### Finding the share of Br replaced by I at which CsAuBr3 (I4/mmm) has the desired density

For CsAuBr3 (I4/mmm), the share of Br replaced by I is sought at which the density equals 5.43 g/cm³ to within 0.01 g/cm³. The calculations use PET-MAD-S 1.6 in UPET. The available settings are limited to 0, 25, 58.3, 83.3 and 100 %, and no runs can be made at other values.

The first run, at 100 %, gives 5.67 g/cm³. The first value, obtained at the extreme setting, exceeds the target. Only one side is left open, and the next run, with 58.3 %, gives 5.58 g/cm³. The change was in the right direction but too small. A run further on, at 25 %, gives 5.49 g/cm³. From a straight line through the last two points, about 3 % is expected to meet the target. The nearest setting is 0 %, and it gives 5.43 g/cm³. This is within the tolerance, and the search ends here.